The goal is an ionisation energy of 3.856 eV, with a tolerance of 0.080 eV, among 9 films with (010) faces. We work through them one by one with PBE calculations in SIESTA. One thing to keep in mind: the structures were relaxed beforehand with a different method, PBEsol.

So before starting, here is the band gap of each candidate, as found in earlier calculations.

| candidate | crystal structure | film | band gap (eV) |
|---|---|---|---|
| BaCSNCl(010) | P2_1/m | 9.2 Å | 4.063 |
| TaAlO4(010) | Pbcn | 16.9 Å | 3.207 |
| Ba2LaNbO6(010) | C2/m | 6.1 Å | 2.751 |
| AlIn2Cu3O6(010) | C2/m | 9.5 Å | 0.399 |
| Si2P2S(010) | Cmc2_1 | 12.5 Å | 1.240 |
| Ga3In2SbAs4(010) | Cm | 8.4 Å | 1.073 |
| YSc2In2N5(010) | Immm | 9.3 Å | 1.422 |
| ZrHfO4(010) | P2_1/m | 3.6 Å | 3.663 |
| Sc2InN3(010) | Immm | 9.1 Å | 1.199 |

We can lean on what is known for films with (010) faces. There, those with a larger band gap have mostly shown a higher ionisation energy, and this guides the choice.

1. We start with ZrHfO4(010), and its ionisation energy comes out at 5.914 eV.
2. We're over the target, so the next candidate should have a smaller band gap. Sc2InN3(010) has 1.199 eV, and it comes out at 3.856 eV.

So this crystal is the match, and the search ends after two runs.